Our question concerns GaP (zinc blende): for which thickness of a film with (110) faces is its ionisation energy equal to 5.337 eV, within a tolerance of 0.010 eV? We answer it by calculation, using VASP with PBE. The calculations can be carried out only at the following settings: 3.9, 5.8, 7.8 and 9.7 Å.

To begin with, we try 3.9 Å, and the result is 5.598 eV. Since the first run sat at the edge of the available settings and its value was too high, the remaining settings all lie on one side. Of these, 5.8 Å is tried next and gives 5.410 eV.

The last step went in the right direction but not far enough, so we go further, to 7.8 Å. This gives 5.377 eV. We are still short of the target, although the direction is right. We therefore proceed to 9.7 Å and find 5.331 eV. With this result the target is met within the tolerance. In total the search required four runs.

All of the calculations described above are gathered below, listed in the order in which they were made.

```
thickness (Å)  ionisation energy (eV)
3.9                             5.598
5.8                             5.410
7.8                             5.377
9.7                             5.331
```